# A search of crystals that contain tellurium for a chosen minimum direct gap

The question is which of 12 crystals that contain tellurium has a minimum direct gap of 1.9 eV, within 0.1 eV. The minimum direct gap is calculated with HSE06@PBE in GPAW 26.7.0, one candidate at a time. Structural relaxation was done separately, with PBE+D3(BJ), prior to the calculations reported here. The following table lists the candidates with the mean atomic mass of each, taken as known.

| candidate | structure | mean atomic mass (u) |
|---|---|---|
| WMoTeS3 | Pmn2_1 | 84 |
| Ga8Te2Se3S3 | P3m1 | 72 |
| Al8Te2Se3S3 | P3m1 | 50 |
| In8TeSe6S | R3m | 97 |
| Ga2Te2ICl | P2/m | 93 |
| YBiTe3 | R3m | 136 |
| BiSbTe3 | P2_1/m | 143 |
| Bi2Sb2Te5Se | Pm | 138 |
| WMo3Te2Se3S3 | Pm | 88 |
| W2Mo2Te3Se5 | P3m1 | 111 |
| GaIn3Te2Se2 | P3m1 | 103 |
| BiSbTe3 | Pmc2_1 | 143 |

Among crystals that contain tellurium, a higher mean atomic mass has generally gone together with a smaller minimum direct gap in earlier results, which helps to decide which candidate to try. Starting with WMoTeS3, the calculation gives 1.7 eV. Since the result lies below the target, the next candidate should have a lower mean atomic mass. The crystal Ga8Te2Se3S3, with 72 u, gives 0.7 eV. Contrary to the rule of thumb, Ga8Te2Se3S3 took the result further from the target, which shows that the mean atomic mass does not decide the matter alone. The search goes on. To bring the result up, a crystal with a lower mean atomic mass is needed, and Al8Te2Se3S3, with a mean atomic mass of 50 u, gives 1.9 eV. This result lies within the tolerance, and the crystal is the one sought.